Progress on finding the biaxial strain in the (100) plane that gives V2FeRu (P4/mmm) the wanted in-plane stress

At what biaxial strain in the (100) plane does the in-plane stress of V2FeRu (P4/mmm) come to 2.89 GPa, within 0.50 GPa? To answer this, we ran calculations with PBEsol in VASP 6.6.1 at a sequence of settings. Only the settings -1.6, -0.8, +0.8 and +1.6 % were available for runs, and no values between them have been computed.

Our starting point was +1.6 %, where the calculation gave 5.42 GPa.

Since more stretching needs more tensile stress, and the value found so far was too high, the search shifted to -0.8 %, where the result was -2.65 GPa.

Drawing a straight line through the two most recent results puts the target near +0.85 %. We therefore chose +0.8 %, which is as close as the settings allow, and found 2.69 GPa.

This lies within the tolerance, so the search ended here after three runs.